### Finding the uniaxial strain along x that gives a target pressure for C (graphite)

For C (graphite), I searched for the uniaxial strain along x that gives a pressure of 6.0 GPa within 0.5 GPa, using PBEsol in the unnamed plane-wave code. Only -1.28, -1.01, -0.93, +2.64 and +5.31 % can be run, and nothing in between.

A first run at -1.01 % yields 4.7 GPa. The last value is too low, and stretching a crystal lowers the pressure in it. The next setting is therefore -1.28 %, with a result of 6.0 GPa. That is within the tolerance of the target, so the search stops here after two runs.